The task is to find the number of layers at which MoTe2 (P6_3/mmc) has an ionisation energy of 5.08 eV, to within 0.01 eV. The calculations use LDA in SIESTA 5.4.2. Keep in mind that the structures were not relaxed with the same method: the relaxation was done with rev-vdW-DF2. Our choice is restricted to 1, 2, 3 and 4 layers, because these are the only settings at which a run can be done.

The first run, at 3 layers, gives 5.05 eV. Since the result is too low and one run gives no direction, we add a run at 2 layers. It gives 5.09 eV. That is within the tolerance, and the search ends here.